This section determines the biaxial strain in the (001) plane for which Pt2SiGe (Pmc2_1) attains a density of 12.843 g/cm³, to within 0.010 g/cm³, using MACE-MPA-0 calculations in MACE 0.3.16. Only the settings -0.75, 0, +0.75 and +1.5 % are available for the runs.

The first calculation, at 0 %, gives 12.765 g/cm³. Stretching a crystal usually lowers its density, as is known from physics. With the current value too low, this fixes the side on which the next setting lies, and -0.75 % was therefore run. Its result was 12.848 g/cm³. With this result the target of 12.843 g/cm³ is met within the tolerance, and the search ends. If the results are interpolated, the setting for exactly 12.843 g/cm³ comes out at roughly -0.705 %.